Target: a surface energy of 1.21 J/m², within 0.04 J/m². Candidates: 11 films that contain lithium. Method: CHGNet 0.3.0 in the chgnet package, one crystal per run.

Earlier calculations give the following values of mean nearest-neighbour distance for the candidates:

| candidate | crystal structure | film | mean nearest-neighbour distance (Å) |
|---|---|---|---|
| LiCoO2(11-20) | R-3m | 8.5 Å | 1.9255 |
| Li3PS4(100) | I-42m | 8.3 Å | 2.1616 |
| LiGaTe2(110) | I-42d | 6.8 Å | 2.5997 |
| Li2TiCoO4(010) | C2/m | 5.9 Å | 1.9231 |
| LiSiNO(100) | Pca2_1 | 7.9 Å | 1.7049 |
| LiTaO3(11-20) | R3c | 5.1 Å | 1.8807 |
| Li2VAlO4(100) | Pmmn | 4.0 Å | 1.8681 |
| Li2PdO2(010) | Immm | 7.6 Å | 1.9729 |
| LiNbS2(11-20) | P6_3/mmc | 8.3 Å | 2.4588 |
| LiScS2(11-20) | P-6m2 | 4.3 Å | 2.4688 |
| LiAlO2(11-20) | R-3m | 7.0 Å | 1.8840 |

For films that contain lithium, previous results indicate that the surface energy mostly falls as the mean nearest-neighbour distance rises: a larger mean nearest-neighbour distance tends to mean a lower surface energy. The choice of candidate follows this trend. First up is Li2VAlO4(100), with a calculated surface energy of 0.40 J/m². Since the value is too low, the next choice is LiSiNO(100), whose mean nearest-neighbour distance of 1.7049 Å is smaller. It yields 1.21 J/m². This crystal falls within the tolerance of the target, so the search ends with it.